# Setting the band gap of LuGaO3 (R3) through the share of Lu replaced by In

The question is at which share of Lu replaced by In the band gap of LuGaO3 (R3) reaches 1.86 eV, within 0.07 eV. I answer it with PBEsol calculations in the unnamed code. I can run the calculations at 0, 25, 75 and 100 % and at no other settings.

The first run, at 25 %, gives 2.55 eV. Too high so far, and one point does not show which way to move. A second run at 0 % gives 3.09 eV. A straight line through the last two runs reaches the target at about 57 %. The nearest setting available is 75 %, and it gives 1.87 eV. It falls within the tolerance, which ends the search after three runs.